This section reports on a search for the biaxial strain in the (001) plane at which SnO2 (rutile) attains a minimum direct gap of 1.28 eV, with a tolerance of 0.01 eV. All runs use PBE in Elk. Structural relaxation had been carried out in advance with PBEsol, and the resulting geometries were used as given. Calculations can be carried out only at the following settings: -3, -2, -1 and 0 %.

The initial run was made at 0 % and produced 0.99 eV.

The starting setting was the most extreme one available. Its value fell short of the target. Settings on the far side do not exist, so the search moved the other way. With -2 %, the value is 1.17 eV.

A straight line through the last two runs reaches the target at about -3.2 %. The nearest available setting is -3 %, which gave 1.27 eV.

The search is therefore complete, having required three runs in total.